## Matching a target minimum direct gap within a set of crystals that contain oxygen

The task is to pick, from 10 crystals that contain oxygen, a crystal whose minimum direct gap is 1.57 eV, within 0.10 eV. The minimum direct gap is computed with PBEsol in VASP, one candidate after another. Here is the formation energy for each candidate, taken from earlier calculations:

| candidate | structure | formation energy (eV/atom) |
|---|---|---|
| MgGa2O4 | spinel | -2.248 |
| InBiO3 | R-3 | -1.427 |
| Cs6Br4O | R-3c | -1.702 |
| TaV2BiO10 | P4 | -2.077 |
| BaWO4 | I4_1/a | -2.701 |
| SnAsO3 | Fm-3m | -1.052 |
| Zr3Ti2O10 | C2/m | -3.267 |
| HfGe3O8 | P2/m | -2.205 |
| Si3GeO8 | Immm | -2.546 |
| TiCd2SiO6 | Fm-3m | -2.114 |

For crystals that contain oxygen, earlier results show that those with a higher formation energy mostly have a smaller minimum direct gap. That helps decide which candidate to try next. The first candidate, BaWO4, gives 4.65 eV. Too high, so the next choice is InBiO3, whose formation energy is higher at -1.427 eV/atom. The result is 1.57 eV. So this is the one, and the search ends after two runs.